We want the strain along [0001] under uniaxial stress at which Ti4WC5 (R-3m) has a density of 7.550 g/cm³, to within 0.005 g/cm³, and we find it with GFN1-xTB calculations in tblite 0.8.0. The possible settings are -1, 0, +1 and +2 %. Runs at other values are not an option.

The first run, at 0 %, gives 7.586 g/cm³.

Physics gives a clear hint here, since stretching a crystal usually lowers its density. As the value so far is too high, the next step is +1 %, which yields 7.551 g/cm³.

That is within the tolerance, so the search ends here after two runs.